Calculations with PBEsol in VASP were made to find at which pressure the mean nearest-neighbour distance of NiRuSi4 (R-3m) would come to 2.32 Å, with a tolerance of 0.01 Å. Calculations could be performed at 0, 3, 6 and 12 GPa, and at these settings alone.

At 0 GPa, the first calculation yielded 2.35 Å. The current result was too high. As pressure usually brings the atoms closer together, the setting was moved to 3 GPa, where the value came out at 2.34 Å.

The previous step had fallen short of the target while going in the right direction, so 12 GPa was taken next. It gave 2.30 Å. The last two runs, joined by a straight line, pointed to about 7.5 GPa. The next run was therefore made at 6 GPa, the nearest setting available, and gave 2.32 Å. This result met the target of 2.32 Å within the tolerance, which ended the search after four runs.